## A target band gap among crystals that contain silicon

Which of 8 crystals that contain silicon has a band gap of 0.24 eV, within 0.04 eV? The band gap is calculated with LDA in GPAW, one candidate at a time. Before these calculations, all structures had been relaxed with r2SCAN.

The table gives the mean atomic mass, already known, for every candidate.

| candidate | structure | mean atomic mass (u) |
|---|---|---|
| SrAg2Si2 | I4/mmm | 71.9 |
| HfSi2GeO8 | P-1 | 36.3 |
| TiSiC2 | P6_3mc | 25.0 |
| Si5Ge7 | R3 | 54.1 |
| Si7Ge | P-43m | 33.7 |
| WSi3C4 | P3m1 | 39.5 |
| SiGe9Sn2 | Cm | 76.6 |
| SiSn3Pb2 | Cm | 133.1 |

For crystals that contain silicon, earlier results show that the band gap is mostly smaller when the mean atomic mass is higher, so the next candidate is chosen with that in mind.

First up is HfSi2GeO8, with a result of 2.68 eV. Since the value is too high, SiGe9Sn2 follows, with its higher mean atomic mass of 76.6 u. The result is 0.00 eV. A linear estimate puts the target near a mean atomic mass of 73.0 u, so SrAg2Si2, the nearest remaining at 71.9 u, comes next. The result is 0.00 eV. Too low, so the search moves to a lower mean atomic mass. Si5Ge7, at 54.1 u, gives 0.21 eV. This crystal is the one that was looked for, so the search ends here.